The goal is to find, among 9 crystals that contain nickel, one with a Young's modulus of 139 GPa to within 3 GPa. We compute the Young's modulus candidate by candidate, using MACE-MPA-0 in MACE 0.3.16.

The table below lists the volume per atom of each candidate, known from earlier calculations.

| candidate | volume per atom (Å³) |
|---|---|
| CaNiO2 (R-3m) | 11.53 |
| MnFe2NiB4 (Pm) | 7.85 |
| NiPdPt2Si2 (P-4m2) | 14.92 |
| Ni2Pd (I4/mmm) | 12.52 |
| Fe4Ni3PdB8 (Cm) | 8.24 |
| CoNiMoSi6 (Imm2) | 13.71 |
| La2AlNiO6 (P4/mmm) | 11.38 |
| TiNi2W (P4/mmm) | 13.30 |
| CoNiPdPt (P2/m) | 13.59 |

We can lean on earlier results here. For crystals that contain nickel, a larger volume per atom mostly comes with a lower Young's modulus.

Our first calculation is for Fe4Ni3PdB8, which comes to 237 GPa.

The result exceeds the target, and the search turns to a larger volume per atom. The choice is Ni2Pd, at 12.52 Å³, which yields 213 GPa.

That is too high, so a crystal with a larger volume per atom comes next: NiPdPt2Si2, with a volume per atom of 14.92 Å³. It gives 138 GPa.

Here we have it: this crystal is the one we wanted.